This section asks which biaxial strain in the (001) plane gives MgNb2O6 (P4_2/mnm) a minimum direct gap of 2.365 eV, within 0.007 eV. Each run is a PBE calculation in CP2K. Before these calculations, all structures were relaxed with PBEsol. The choice is restricted to the settings -1.5, -1, -0.5 and 0 %, since runs are possible at these values only.

At 0 %, the starting point, the result is 2.230 eV.

With the first run already at an end of the range and its value too low, there was just one direction left to go. Moving that way to -1 % gave 2.316 eV.

A straight line through the last two runs reaches the target at about -1.57 %. The nearest available setting is -1.5 %, which gives 2.365 eV.

This meets the tolerance, and the search ends here, having taken three runs in total.

Here are all of the runs from this part, in the order in which they were made.

```
strain (%)  minimum direct gap (eV)
0                             2.230
-1                            2.316
-1.5                          2.365
```